Using rev-vdW-DF2 in VASP 6.6.1, we calculate the ionisation energy of 8 sheets that contain chlorine one by one until a value of 7.7 eV, within 0.1 eV, is found.

Earlier calculations give the band gap for every candidate, as listed in the following table.

| candidate | form | band gap (eV) |
|---|---|---|
| CdCl2 | 5 layers | 3.40 |
| PbCl2 | parallel, Cl over Pb | 2.99 |
| MnCdCl4 | 2 layers | 1.84 |
| SnPbCl2O2 | 2 layers | 2.07 |
| PbHClO | single layer | 3.40 |
| Ag2ReCl6 | 2 layers | 0.65 |
| MnNi2Cl6 | single layer | 0.51 |
| BeCl2 | 2 layers | 5.86 |

Earlier results for sheets that contain chlorine show that those with a larger band gap mostly have a higher ionisation energy. This guides the choice of candidates.

The calculation begins with PbHClO and yields 6.1 eV. To raise the result, we select BeCl2, with a larger band gap of 5.86 eV. Its value is 7.8 eV. This crystal is therefore the one sought, found after two runs.